At what strain along [111] under uniaxial stress does the density of ScN (rock salt) reach 4.434 g/cm³, within 0.005 g/cm³? Calculations with PBEsol in VASP 6.6.1 answer this. The choice of setting is limited to -2, -1, 0, +1 and +2 %.

At 0 %, the result is 4.379 g/cm³. Current value: too low. Because stretching a crystal usually lowers its density, we move to -2 %. Result: 4.433 g/cm³. This is within the tolerance. The search ends.